# Screening crystals of the WC type for a target mean nearest-neighbour distance

The question is which of 13 crystals of the WC type has a mean nearest-neighbour distance of 2.66 Å, within 0.04 Å. The mean nearest-neighbour distance is calculated for one candidate at a time with PBE in VASP.

The known values of mean atomic mass for all candidates are given in the following table.

```
candidate,mean atomic mass (u)
MoP,63
TiNi,53
LiHg,104
ScNb,69
AgAu,152
SnTe,123
CuRu,82
NbCu,78
ZrHf,135
CuIr,128
BP,21
PdIr,149
SiC,20
```

Earlier results for crystals of the WC type indicate that those with a higher mean atomic mass mostly have a larger mean nearest-neighbour distance, and the choice was guided by this. The search begins with TiNi. Its mean nearest-neighbour distance comes out as 2.60 Å. The value is too low. A candidate with a higher mean atomic mass, MoP at 63 u, was calculated next and yields 2.46 Å. With MoP, the value moved away from the target, which the rule of thumb did not predict. Mean atomic mass therefore does not account for everything, and more candidates are tried. To bring the result up, CuRu was tried, having a higher mean atomic mass of 82 u. It gives 2.63 Å. The result lies within tolerance, so this is the crystal being searched for.